At which biaxial strain in the (110) plane does the band gap of LiZnN (half-Heusler) come to 0.64 eV, within 0.01 eV? This question is addressed by PBE calculations performed with FLEUR. The calculations employ structures relaxed in advance with PBEsol. Runs are available exclusively at -0.8, 0, +0.8 and +1.6 %, and no intermediate settings were examined.

A first run is performed at +1.6 % and gives 0.56 eV. Because the first run, performed at the limiting setting, fell short of the target, the search is confined to one side, and +0.8 % is evaluated next, yielding 0.64 eV. The result agrees with 0.64 eV to within the tolerance, so the search ends here, after two runs in total.